To find the biaxial strain in the (0001) plane that gives SrZrPt2Bi2 (R3m) a volume per atom of 25.51 Å³ (within 0.02 Å³), I ran VASP with PBEsol at several settings. We can only run it at 0, +0.75, +1.5 and +2.25 %.

First I tried 0 %. The result was 25.21 Å³.

The value so far is too low. We know that stretching a crystal usually gives it more volume. So I tried +1.5 % next. It gives 25.51 Å³. This lies within the tolerance of the target. The search took two runs.